Using PBEsol in GPAW, we looked for the pressure at which the lattice parameter a of Hf3C2 (P6_3/mmc) equals 3.240 Å to within 0.002 Å. Only the settings 0, 1.5, 3 and 6 GPa are available for runs, so the search is limited to these.

The first run, at 0 GPa, gives 3.257 Å. Our current value is too high. Physics points the way here: pressure usually shortens the lattice parameters. Following that, we moved to 3 GPa and obtained 3.239 Å. That is close enough to the target of 3.240 Å, and no further runs are needed. Between the runs, the value of 3.240 Å would be hit exactly at around 2.83 GPa.